This entry records a search for the pressure at which GeSn (wurtzite) has a mean nearest-neighbour distance of 2.634 Å, to within 0.001 Å. All runs use r2SCAN in the unnamed plane-wave code. No settings other than 0, 0.5, 1 and 1.5 GPa could be computed in this series.

Starting at 1.5 GPa, the calculation yielded 2.627 Å. The present result is too low, and because pressure usually brings the atoms closer together, the appropriate side of the range is clear. The next run, at 0.5 GPa, returned 2.642 Å. A straight line through the last two runs reaches the target at about 1.03 GPa. The nearest available setting, 1 GPa, gave 2.634 Å. The result agrees with the target of 2.634 Å within the tolerance, so no further runs are needed. The search took three runs.

A complete record of the runs, arranged in the order in which they were performed, is given below.

```
pressure (GPa)	mean nearest-neighbour distance (Å)
1.5	2.627
0.5	2.642
1	2.634
```